**How to tune the density of Ta4VN5 (P-6m2) through the biaxial strain in the (0001) plane**

At which biaxial strain in the (0001) plane does the density of Ta4VN5 (P-6m2) reach 13.83 g/cm³? We allow a tolerance of 0.04 g/cm³ and find the answer with SCAN calculations in VASP 6.6.1. Only the following settings are open to us for calculations: -1.6, -0.8, 0, +0.8 and +1.6 %. Any answer must come from one of these.

As a starting point we choose +1.6 %, and the calculation gives 13.28 g/cm³. The value so far is too low. We know that stretching a crystal usually lowers its density, so the next setting should lie on the side this points to. We try 0 %, which gives 13.63 g/cm³. The last two runs define a straight line, and that line reaches the target near -0.91 %. The closest setting on offer is -0.8 %. It gives 13.81 g/cm³. We have reached 13.83 g/cm³ within the tolerance, and the search ends here.